**In-plane stress of Al4Ni3Cu (R-3m) as a function of biaxial strain in the (0001) plane**

The target is an in-plane stress of 3.20 GPa ± 0.70 GPa for Al4Ni3Cu (R-3m). The required biaxial strain in the (0001) plane is found from PBEsol runs in VASP. The accessible settings are restricted to -2, -1, +1 and +2 %.

We begin at +2 % and obtain 6.83 GPa. With the value too high, the next step follows from physics: more stretching needs more tensile stress. Hence -1 %, giving -3.88 GPa. Linear estimation puts the target at about +1.0 %. The nearest setting available is +1 %, giving 3.58 GPa. This meets the target of 3.20 GPa within tolerance, ending the search after three runs.